Screening tantalum-doped crystals by substitution energy

Calculations with PET-MAD-S 1.6 in UPET 0.3.1 search 9 tantalum-doped crystals for a substitution energy of -0.7 eV, within 0.1 eV, one candidate at a time. Previous calculations fix the change in volume per atom of every candidate. The table below gathers these results.

```json
[
  {"candidate": "ZrCuSiAs", "crystal structure": "P4/nmm", "defect": "Ta-doped, cell of 32 atoms", "change in volume (%)": -1.2},
  {"candidate": "ZrHfN", "crystal structure": "Pmn2_1", "defect": "Ta-doped, cell of 24 atoms", "change in volume (%)": -1.3},
  {"candidate": "HfTiSi4", "crystal structure": "P2/c", "defect": "Ta-doped, cell of 24 atoms", "change in volume (%)": 0.1},
  {"candidate": "TiC", "crystal structure": "rock salt", "defect": "Ta-doped, cell of 32 atoms", "change in volume (%)": 0.5},
  {"candidate": "ZrHf2Al", "crystal structure": "Pmm2", "defect": "Ta-doped, cell of 32 atoms", "change in volume (%)": -0.7},
  {"candidate": "Hf4Co7Ge6", "crystal structure": "Im-3m", "defect": "Ta-doped, cell of 34 atoms", "change in volume (%)": -0.7},
  {"candidate": "W3MoO12", "crystal structure": "P4", "defect": "Ta-doped, cell of 32 atoms", "change in volume (%)": 0.8},
  {"candidate": "Zr3VC4", "crystal structure": "Pm-3m", "defect": "Ta-doped, cell of 32 atoms", "change in volume (%)": 0.7},
  {"candidate": "NbN", "crystal structure": "NiAs type", "defect": "Ta-doped, cell of 36 atoms", "change in volume (%)": -0.1}
]
```

The search draws on a trend among tantalum-doped crystals: in earlier results, those with a larger change in volume per atom mostly show a lower substitution energy. A calculation for Ta-doped HfTiSi4, the first candidate, yields 0.0 eV. That is too high, so the next candidate has a larger change in volume per atom: Ta-doped W3MoO12, at 0.8 %. It gives -0.7 eV. This crystal fits the target of -0.7 eV, and the search concludes after two runs in total.